Target strain normal to the plane for Hf3TiN4 (Cmmm): a search over the biaxial strain in the (100) plane

At which biaxial strain in the (100) plane does the strain normal to the plane of Hf3TiN4 (Cmmm) come to -0.8 %, within 0.2 %? I answered this with calculations using MACE-MPA-0 in MACE. Only -2, -1, +1 and +2 % can be used as settings.

I started at -2 %, which gives 1.7 %.

At this point the result was too high. It is known that a crystal that is stretched in a plane usually gets thinner across it, so the next run used +1 % and gave -0.8 %.

The value is within the tolerance, so the search was complete after two runs.